Which of these 15 films that contain tin has a minimum direct gap of 0.85 eV, within 0.06 eV? I calculate the minimum direct gap one candidate at a time, with PBEsol in VASP. Earlier calculations give the mean nearest-neighbour distance of each candidate:

```
candidate,crystal structure,film,mean nearest-neighbour distance (Å)
ZnSnAs2(110),I-42d,4.1 Å,2.46
Zn2GeSn2O8(100),C2/m,10.4 Å,1.94
SrSnS2(110),–,"8 Å, Sn at the surface",2.77
Mg2Sn(111),antifluorite,3.9 Å,2.86
Sn3Te2Se(11-20),P-3m1,8.7 Å,2.87
MgSnPbSe3(11-20),P3m1,8.3 Å,2.69
SnPb4Se5(100),I4/mmm,8.6 Å,2.84
BaAg2SnSe4(010),I222,3.7 Å,2.58
Sn4PbTe4Se(100),I4/mmm,8.8 Å,2.94
LiSnSb(100),Cmc2_1,6.4 Å,2.86
Mg2SnO4(010),Pbam,9.8 Å,1.97
SnSiO4(010),P2_1/c,9.1 Å,1.79
ZnSnO3(001),C2/m,15.1 Å,1.97
TiSnO4(010),Cmmm,13.3 Å,1.96
SnPb2Te2Se(10-10),P-3m1,7.7 Å,2.93
```

My choice follows earlier results for films that contain tin, in which the minimum direct gap is mostly smaller where the mean nearest-neighbour distance is larger. The first calculation, for ZnSnO3(001), gives 1.74 eV. Too high. Moving to a larger mean nearest-neighbour distance, the next choice is ZnSnAs2(110) (2.46 Å), which yields 1.22 eV. A linear estimate gives a mean nearest-neighbour distance of about 2.81 Å. Among the remaining candidates, SnPb4Se5(100) is closest with 2.84 Å. It gives 0.79 eV. This crystal fits, which ends the search.